# Searching among crystals of two elements for a prescribed Young's modulus

Which of 11 crystals of two elements has a Young's modulus of 104.4 GPa, within 20.0 GPa? We calculate the Young's modulus one candidate at a time with revPBE+D3(BJ) in CP2K 2026.2.

For each candidate, the mean nearest-neighbour distance is known from earlier calculations and is listed below.

```
candidate	structure	mean nearest-neighbour distance (Å)
ZnO	wurtzite	1.9913
BN	wurtzite	1.5538
AgSe3	Im-3m	2.7278
GaN	wurtzite	1.9564
MgO	rock salt	2.1120
GaAs	zinc blende	2.4485
AlN	wurtzite	1.8738
InN	wurtzite	2.1752
AlN	rock salt	1.9992
Bi2Te3	R-3m	3.0969
CdS	zinc blende	2.5314
```

Among crystals of two elements, previous calculations indicate that those with a larger mean nearest-neighbour distance tend to have a lower Young's modulus. The search uses this trend.

First, MgO is calculated, yielding 316.1 GPa. Since the value lies above the target, we choose GaAs, a crystal with a larger mean nearest-neighbour distance (2.4485 Å). It returns 114.4 GPa. No further candidates need to be examined, since this crystal meets the tolerance.